Among 13 films that contain phosphorus, the one with an ionisation energy of 5.768 eV, within 0.080 eV, is sought. Candidates are calculated one after another with LDA, using Quantum ESPRESSO 7.5.

The band gap of each candidate, known from earlier calculations, is listed in the following table.

| candidate | crystal structure | film | band gap (eV) |
|---|---|---|---|
| In2SbP(11-20) | P3m1 | 4.3 Å | 1.49 |
| BaCuP(11-20) | P6_3/mmc | 6.1 Å | 0.40 |
| AlGa4P5(11-20) | R3m | 3.8 Å | 1.78 |
| Al2In2As3P(010) | Cm | 4.1 Å | 1.70 |
| AlGa4As3P2(11-20) | R3m | 3.9 Å | 1.62 |
| NaSnP(11-20) | P6_3mc | 7.7 Å | 1.00 |
| AlIn4As2P3(11-20) | R3m | 4.1 Å | 1.64 |
| LiZrSiP(100) | P4/nmm | 3.5 Å | 0.37 |
| Ga4BiSbP2(11-20) | – | 8 Å, Bi at the surface | 0.76 |
| P3N5(100) | Imm2 | 5.2 Å | 1.72 |
| AlIn2As2P(010) | Cm | 6.2 Å | 0.38 |
| Al5SbAs3P(11-20) | R3m | 8.1 Å | 0.88 |
| In3As2P(010) | Imm2 | 12.7 Å | 0.72 |

Among films that contain phosphorus, earlier calculations indicate that those with a larger band gap generally also have a higher ionisation energy, and the selection was made on this basis.

Starting with Al2In2As3P(010), the calculated value is 5.633 eV. Since the result is too low, AlGa4P5(11-20) is chosen next for its larger band gap of 1.78 eV. Its calculated value is 5.819 eV. As the result lies within the tolerance, the search ended with this crystal.